We have 10 crystals of space group R3m and want one with a minimum optical phonon frequency of 140 cm⁻¹, give or take 5 cm⁻¹. Each candidate gets its own PBE calculation in SIESTA. Earlier calculations already give the volume per atom of each candidate, listed below.

| candidate | volume per atom (Å³) |
|---|---|
| KNbS3 | 24.08 |
| TaSiC2 | 12.52 |
| In2SbP | 31.80 |
| GaInAsP | 25.42 |
| AlInBi2 | 36.92 |
| ScBN2 | 10.14 |
| AlInSbP | 28.52 |
| Al2SbP | 25.63 |
| Zn4CdSe4S | 23.86 |
| Ti4SeS7 | 20.07 |

For crystals of space group R3m, earlier results link the two properties in opposite directions: where the volume per atom is larger, the minimum optical phonon frequency is mostly lower. That pattern steers the search.

For Ti4SeS7, the first candidate, the calculation returns 48 cm⁻¹. To raise the value, we try ScBN2, with a volume per atom of 10.14 Å³, which is smaller. It returns 156 cm⁻¹. A linear estimate places the target at a volume per atom of about 11.61 Å³. The candidate nearest to that is TaSiC2, at 12.52 Å³, and it gives 141 cm⁻¹. The result meets the target of 140 cm⁻¹, so this crystal is the answer.